The question is which of 14 crystals of space group R3 has a Young's modulus of 176.67 GPa, within 10.00 GPa. The Young's modulus is calculated with GFN1-xTB in tblite, one candidate at a time.

For each candidate, the volume per atom had already been calculated. These values are as follows.

| candidate | volume per atom (Å³) |
|---|---|
| Cu5AuCl6 | 21.88 |
| Si5SnC6 | 11.57 |
| YAl2Ga5O12 | 10.46 |
| Al7As6P | 21.60 |
| Al8AsP7 | 19.79 |
| Ga3InO6 | 11.06 |
| B6PN5 | 6.88 |
| Al5InAsP5 | 22.22 |
| Ag5AuCl6 | 27.72 |
| Co3PdSi4 | 12.28 |
| Ga5InAs6 | 24.15 |
| ScGa5N6 | 12.27 |
| Ge7Sn5 | 27.02 |
| Ge7C5 | 14.51 |

In earlier results for crystals of space group R3, the Young's modulus mostly falls as the volume per atom rises, and this relation guided which candidate came next. Starting with Ag5AuCl6, the calculation gives a Young's modulus of 15.59 GPa. Too low a value calls for a smaller volume per atom, so Al7As6P, with 21.60 Å³, follows and gives 76.81 GPa. A linear estimate from the two latest results places the target near a volume per atom of 11.62 Å³. The nearest remaining crystal is Si5SnC6 (11.57 Å³), which yields 296.21 GPa. This is too high, so a crystal with a larger volume per atom is taken next: Ge7C5, with a volume per atom of 14.51 Å³. It gives 182.86 GPa. This crystal is therefore the one that was sought, and the search ended there.